Calculations with PBEsol in GPAW 26.7.0 were used to find the strain along [100] under uniaxial stress that brought the mean nearest-neighbour distance of ZrMoSi3Ge (Amm2) to 2.6586 Å, within 0.0030 Å. We could run the calculations at -2.25, -1.5, -0.75 and 0 %, and at no other settings.

Started at 0 %. Result: 2.6934 Å. The value so far was too high. Since stretching a crystal usually moves its atoms apart, the next run used -0.75 %, on the side this pointed to, and gave 2.6801 Å.

Fitting a straight line to the last two runs gave about -1.96 %. The closest setting on hand, -2.25 %, was run next and gave 2.6495 Å. A straight line through the last two runs reached the target at about -1.80 %. The nearest available setting was -1.5 %, which gave 2.6648 Å. The search stopped without success. Runs at the neighbouring settings -2.25 % and -1.5 % fell on either side of the target, 2.6586 Å, both outside the tolerance. -1.5 % was the closer, with 2.6648 Å. By linear interpolation the target corresponded to about -1.80 %.